## Screening crystals that contain molybdenum for a chosen shear modulus

Which of 8 crystals that contain molybdenum has a shear modulus of 46 GPa, within 4 GPa? The shear modulus is calculated with PBEsol in the unnamed code, one candidate at a time.

Earlier calculations give the formation energy of each candidate:

| candidate | structure | formation energy (eV/atom) |
|---|---|---|
| WMo3 | P2/m | −0.003 |
| V3MoN4 | P-6m2 | −1.186 |
| Nb4WMo5 | P4/mmm | −0.113 |
| NbAlMoC | P-6m2 | −0.406 |
| NbVMo | I4mm | −0.067 |
| ZrMoN2 | P312 | −1.071 |
| Al2W5Mo | P-4m2 | −0.104 |
| W3MoSi8 | P2/m | −0.489 |

For crystals that contain molybdenum, earlier results link a higher formation energy to lower values of shear modulus in most cases, which guides the choice of candidate.

The search starts with Nb4WMo5: 103 GPa.

This is more than the target, which points toward a higher formation energy. NbVMo, with −0.067 eV/atom, gives 47 GPa.

The search therefore ends here with the crystal sought.